The aim of this search is to find the strain along [111] under uniaxial stress at which the volume per atom of Si (diamond) reaches 20.55 Å³, within 0.03 Å³. The question is answered with PBE calculations in ABINIT. It should be kept in mind that the runs are restricted to the settings -2, -1, 0, +1 and +2 %.

The initial run is made at 0 % and gives 20.44 Å³.

Stretching a crystal usually gives it more volume, as is known from physics. With the current value too low, this fixes the side on which the next setting lies, and +1 % was therefore run. Its result was 20.57 Å³.

The value now agrees with the target of 20.55 Å³ within the tolerance, and the search is complete after two runs.